**What pressure gives ZnSe (zinc blende) the minimum direct gap we want?**

The aim is to find the pressure that gives ZnSe (zinc blende) a minimum direct gap of 2.47 eV, within 0.01 eV. This is worked out with a series of calculations using HSE06@PBE in GPAW. The atomic positions and cell shapes come from an earlier relaxation with PBEsol. Results can be obtained for 0, 1, 2 and 4 GPa and nothing in between.

At 4 GPa, the first calculation comes out at 2.66 eV. The opening run sat at one end of the range of settings, and its value was too high. With only one direction left to explore, we move to 2 GPa, which produces 2.53 eV. On a straight line through the last two points, the target sits at about 1.1 GPa. The closest setting available is 1 GPa, with a result of 2.47 eV. With this result inside the tolerance, the search is complete after three runs.